# Choosing the biaxial strain in the (001) plane that gives Si3Ge3Sn2 (Pm) a wanted density

This search concerns Si3Ge3Sn2 (Pm) and its density. The target is 4.665 g/cm³, with a tolerance of 0.020 g/cm³. The setting to vary is the biaxial strain in the (001) plane, and the runs use PET-OMAD-S in UPET. The available settings are limited to -2.4, -1.2, 0, +1.2 and +2.4 %.

The first setting tried is 0 %. The calculation gives 4.594 g/cm³.

The current value is too low. From physics, stretching a crystal usually lowers its density. The search therefore moves to -1.2 %. This run gives 4.671 g/cm³.

That meets the target of 4.665 g/cm³. No further runs are needed.

An interpolation between the runs puts exactly 4.665 g/cm³ at about -1.11 %.